We need the biaxial strain in the (001) plane that brings the band gap of Cd3TeO6 (P2_1/c) to 0.63 eV, within 0.01 eV. Runs are made with PBEsol in GPAW. Results can be obtained only for -1, 0, +1 and +2 %.

First run, at 0 %: 0.60 eV. Too low. The direction is not yet known. A probe at +1 % gives 0.51 eV. That step moved away from the target. A run on the other side, at -1 %, gives 0.65 eV. No available setting hits the target. 0.63 eV lies between the results of the adjacent settings -1 % and 0 %, and both are outside the tolerance. The nearer one is -1 %, at 0.65 eV. A linear estimate places the target at about -0.6 %.